Calculations with r2SCAN+D3(BJ) in VASP 6.6.1 are used to find the share of Cs replaced by Rb at which the volume per atom of CsI (CsCl type) comes to 47.493 Å³, to within 0.300 Å³. Calculations are available only at 0, 33.3, 66.7 and 100 %.

A first calculation at 33.3 % yields 45.934 Å³. The value is lower than the target. To establish which way to proceed, a second calculation is performed at 66.7 %, which yields 44.118 Å³.

On a linear estimate from the last two points, the target would be met at about 5 %. A run at 0 %, the nearest setting available, gives 47.630 Å³. With this result inside the tolerance, the search is complete after three runs.

The runs described above are listed below in the order in which they were carried out.

<table>
<tr><th>share replaced (%)</th><th>volume per atom (Å³)</th></tr>
<tr><td>33.3</td><td>45.934</td></tr>
<tr><td>66.7</td><td>44.118</td></tr>
<tr><td>0</td><td>47.630</td></tr>
</table>